To find the pressure that brings the lattice parameter c of InCuO2 (P4mm) to 3.045 Å within 0.010 Å, runs with PBE in Quantum ESPRESSO are made at several settings. Runs could be performed at 0, 1.5, 3 and 6 GPa and at no other settings.

At 1.5 GPa, the first run yields 3.187 Å. Here the value was too high, and pressure usually shortens the lattice parameters. The next setting chosen on that basis was 3 GPa, giving 3.130 Å. Drawing a straight line through the last two results puts the target near 5.2 GPa, so the next run is at 6 GPa, the closest setting available. It gives 3.040 Å. The result falls within the tolerance, which concluded the search.